Calculations with PBEsol+DMFT in w2dynamics were used to find at which strain along [001] under uniaxial stress the Sommerfeld coefficient of Ba2TiRuO6 (P4/mmm) came to 2.327 mJ/(K²·mol of atoms), within 0.006 mJ/(K²·mol of atoms). The geometries used here came from an earlier relaxation with r2SCAN. The DMFT results are for the paramagnetic state at 600 K. At no setting other than 0, +0.8, +1.6 and +2.4 % was a run possible.

A first calculation at +1.6 % yielded 2.261 mJ/(K²·mol of atoms).

The result was too low, and by itself it could not show the direction to take. A run at +2.4 % followed and gave 2.212 mJ/(K²·mol of atoms).

From the last two runs, a linear estimate placed the target at roughly +0.52 %. The nearest setting available was +0.8 %, which gave 2.294 mJ/(K²·mol of atoms).

The straight line through the two most recent results crossed the target near +0.16 %. At 0 %, the nearest available setting, the result was 2.331 mJ/(K²·mol of atoms).

This lay within the tolerance, and no further settings were tried.